Using r2SCAN in the unnamed code, we determined the biaxial strain in the (001) plane required for the band gap of In3As2P (Pmm2) to equal 0.28 eV within 0.01 eV. Runs are available at -2, -1, 0, +1 and +2 % and at no other settings.

We began at 0 %, which yielded 0.35 eV. The result lies above the target. To establish the trend, a second point was calculated at +2 %, giving 0.16 eV.

From a linear estimate through the last two runs, the target should be reached at roughly +0.7 %. At +1 %, the closest accessible setting, the value was 0.27 eV. The result is within the tolerance, and no further runs were needed. In total the search took three runs.

The table below lists all runs described above in the order in which they were carried out.

```
strain (%)  band gap (eV)
0                    0.35
2                    0.16
1                    0.27
```